At what strain along [0001] under uniaxial stress is the minimum direct gap of ZnBeTeSe (R3m) equal to 1.40 eV, within 0.01 eV? We answer with PBEsol runs in Quantum ESPRESSO. The search is restricted to 0, +1, +2 and +3 %, since no other settings can be run.

We begin at +3 % and obtain 1.32 eV. The first run, at an end of the range, falls short, so the remaining candidates all lie on one side of it. The next, +1 %, yields 1.40 eV. This is within the tolerance, and the search stops here, after two runs.